A screen of crystals that contain germanium for a given effective electron mass

The question here is which of the 13 crystals that contain germanium comes to an effective electron mass of 0.361 mₑ, to within 0.030 mₑ. Calculations are done one candidate at a time, with PBEsol in SIESTA. All structures were relaxed with PBE in an earlier step, and were not relaxed again for these calculations. Values of minimum direct gap from earlier calculations are listed for every candidate below.

| candidate | minimum direct gap (eV) |
|---|---|
| Mg2ZnGeO4 (Amm2) | 1.986 |
| Hf2GeN4 (Pm) | 1.250 |
| Ge2SiN4 (Cc) | 2.496 |
| MgZnSiGeO6 (R3) | 3.408 |
| SiGeN2O (Cm) | 3.401 |
| Ti3Pt3SiGe2 (P3m1) | 1.335 |
| Zr6HfGeO16 (C2) | 4.091 |
| Si2GeSn3N8 (Pm) | 1.013 |
| SiGeSn2O8 (Immm) | 0.833 |
| SiGeN2O (P2_1) | 3.637 |
| Zr3Ge3N8 (Imm2) | 1.003 |
| Si2GeN4 (Cc) | 3.332 |
| Zr2GeO6 (P-3m1) | 2.151 |

The choice was guided by earlier results for crystals that contain germanium: where the minimum direct gap is larger, the effective electron mass is mostly larger as well.

1. First candidate: Zr6HfGeO16, 1.574 mₑ.
2. The value is above the target, so SiGeSn2O8 is chosen for its smaller minimum direct gap of 0.833 eV. Its result is 0.195 mₑ.
3. Taking the last two results as points on a straight line places the target at a minimum direct gap near 1.225 eV. With 1.250 eV, Hf2GeN4 is the nearest remaining candidate. It gives 0.401 mₑ.
4. On a linear estimate the target corresponds to a minimum direct gap of about 1.169 eV. Among those left, Si2GeSn3N8 lies closest with 1.013 eV. Its result is 0.227 mₑ.

The search ended without a match. On the results gathered and the rule that guided the search, the wanted crystal should have a minimum direct gap between 1.013 eV and 1.250 eV, but none of the untried candidates falls in that range. The closest result was that of Hf2GeN4, at 0.401 mₑ.